Among 12 crystals of space group C2, I look for one with a band gap of 3.20 eV, allowing 0.10 eV either way. Each candidate is calculated separately with PBE in GPAW. For each candidate, the formation energy is known from earlier calculations and is given here.

| candidate | formation energy (eV/atom) |
|---|---|
| CsRbGa2S4 | -1.054 |
| GaAuGeTe2Se2 | -0.245 |
| TiVSi3Ge | -0.426 |
| In6SbAsP4 | -0.214 |
| In2HgAs2Br2 | -0.350 |
| CoCu2SnSe4 | -0.241 |
| ZnCdP2O7 | -1.863 |
| GaAgSeS | -0.479 |
| Si2TeS3 | -0.458 |
| ZnCdHg4Te6 | -0.203 |
| Al3BiAs2O12 | -1.763 |
| ScTaGe2Pb2 | 0.002 |

Among crystals of space group C2, a higher formation energy mostly goes with a smaller band gap, as earlier results show. This tells me which candidate to try.

I start with GaAgSeS, whose band gap comes out as 0.50 eV.

The value falls short of the target, so I move to Al3BiAs2O12, whose formation energy of -1.763 eV/atom is lower. The calculation gives 1.93 eV.

To bring the value up, I go to a crystal with a lower formation energy: ZnCdP2O7 (-1.863 eV/atom). It gives 3.25 eV.

This crystal meets the requirement, so no further candidates need to be checked.